The study seeks the biaxial strain in the (0001) plane at which Sn4TeS7 (P3m1) has a maximum zone-centre phonon frequency without LO shift of 318.65 cm⁻¹, within 2.00 cm⁻¹. We run r2SCAN+D3(BJ) in the unnamed code to find it. Runs are available at -1.5, 0, +1.5 and +3 % and at no other setting.

Our first run uses 0 % and returns 329.24 cm⁻¹. The value lies above the target. With only one run, the direction is unclear, so a second run at +1.5 % follows and gives 318.24 cm⁻¹. This is within the tolerance, so the search ends. From an interpolation between the runs, we estimate that +1.44 % gives exactly 318.65 cm⁻¹.